The search covers 9 crystals that contain zinc for a band gap of 0.242 eV, within 0.030 eV. Each candidate is run separately with PBE in CP2K 2026.2. Earlier calculations give the formation energy of each candidate:

\begin{tabular}{lr}
\hline
candidate & formation energy (eV/atom) \\
\hline
Zn3Au (Cu3Au type) & -0.120 \\
BaCaMg2Zn2 (Amm2) & -0.131 \\
Zn3CdTe4 (P-43m) & -0.450 \\
MgZnSe2 (R-3m) & -0.792 \\
Zn2Ge2As3P (C2) & -0.189 \\
ZnGeAs2 (I-42d) & -0.178 \\
Zn6Te4SeS (P3) & -0.557 \\
Zn4Ni3Pt (R3) & -0.208 \\
ZnSnTeSe (R3m) & -0.428 \\
\hline
\end{tabular}

Among crystals that contain zinc, those whose formation energy is higher have mostly shown a smaller band gap in earlier results. The search uses this as a guide.

1. ZnGeAs2 comes first. Its band gap is 0.000 eV.
2. The result is too low. Next comes ZnSnTeSe, whose formation energy is lower (-0.428 eV/atom). It gives 0.252 eV.

This crystal is the one the search was looking for.